# Single layers screened for electron affinity

The search looks among 11 single layers for one with an electron affinity of 4.29 eV ± 0.09 eV. Candidates are calculated one by one with LDA in CP2K. The geometries come from a prior relaxation with PBE+D3(BJ). For each candidate, the band gap is known from earlier calculations:

```
candidate    band gap (eV)
ZrSn2S6               0.76
MoSe2                 1.58
GaSe                  1.87
AgSO3F                2.13
Sc4Te3Se3             0.49
ZnGa2S4               0.94
BiSbTe2S              0.80
Sc2Sb2Te3S3           0.87
Sb4Te3S3              0.54
As2S3                 2.04
CuSiO3                0.79
```

Among single layers, a larger band gap has mostly gone with a smaller electron affinity in earlier results, and the search uses this as a guide. First, As2S3 is calculated. Its electron affinity is 3.47 eV. To bring the value up, MoSe2 is chosen for its smaller band gap of 1.58 eV. It yields 3.80 eV. The last two results, on a straight line, place the target near a band gap of 0.90 eV. We take Sc2Sb2Te3S3, the closest of the rest at 0.87 eV, and obtain 4.48 eV. Linear estimate from the last two results: a band gap of about 1.07 eV. Nearest remaining candidate: ZnGa2S4 (0.94 eV). Result: 4.34 eV. With this result the crystal in question is found, after four runs.